### Setting the biaxial strain in the (111) plane to hit a target density for YCo2 (cubic Laves)

The question was which biaxial strain in the (111) plane brings the density of YCo2 (cubic Laves) to 7.54 g/cm³, give or take 0.01 g/cm³. I answered it with MACE-MPA-0 runs in MACE 0.3.16. Keep in mind that the settings are limited to -1.6, -0.8, 0, +0.8 and +1.6 %.

I started at −0.8 %. That gave 7.48 g/cm³. So far the value is too low. Since stretching a crystal usually lowers its density, the next setting should be −1.6 %. It gives 7.54 g/cm³. This lies within the tolerance of the target. The search took two runs.